The runs below seek the pressure at which AgAuPd2 (C2/m) has a Fermi velocity of 5.61 ×10⁵ m/s, within 0.02 ×10⁵ m/s. All of them were carried out with r2SCAN+SOC in the unnamed code. The geometries come from an earlier relaxation with PBE and were kept as they were for the present calculations. Because runs are possible only at 0, 5, 10 and 15 GPa, any setting outside this list lies beyond what the data set can address.

A first calculation at 0 GPa returns 5.28 ×10⁵ m/s.

The search began at one end of the settings, where the result turned out too low. Only one direction was left open after that, and the following run, at 10 GPa, gave 5.62 ×10⁵ m/s.

This meets the target of 5.61 ×10⁵ m/s within the tolerance, and the search stopped after two runs in total.

If the runs are interpolated, exactly 5.61 ×10⁵ m/s is expected at about 9.71 GPa.